Our aim was to locate the biaxial strain in the (001) plane at which SiO2 (rutile) has a density of 4.24 g/cm³, allowing a deviation of 0.01 g/cm³, and we did this through a series of CHGNet 0.3.0 calculations in the chgnet package. Our runs are restricted to -1.5, -1, -0.5 and 0 %, which means any answer must come from among these points.

The search opened with a run at 0 %, which gave 4.14 g/cm³. Since stretching a crystal usually lowers its density, and the value found so far was too low, the search shifted to -0.5 %, where the result was 4.17 g/cm³. From a linear estimate based on the last two runs we expected the target at about -1.67 %, so we ran at -1.5 %, the closest setting available, and obtained 4.24 g/cm³. This lies within the tolerance, so the search ended here after three runs.